Sc3In2N5 (R-3m): density controlled by biaxial strain in the (0001) plane

At which biaxial strain in the (0001) plane does Sc3In2N5 (R-3m) attain a density of 6.024 g/cm³, to within 0.010 g/cm³? This was determined from CHGNet 0.3.0 calculations performed with the chgnet package. Calculations are available only at the following settings: -1.6, -0.8, 0, +0.8 and +1.6 %.

We began at 0 %, which yields 5.977 g/cm³.

Because stretching a crystal usually lowers its density, a value that is too low indicates on which side the target lies. The next run was therefore made at -0.8 % and yielded 6.024 g/cm³. The result is within the tolerance, so no further runs were required.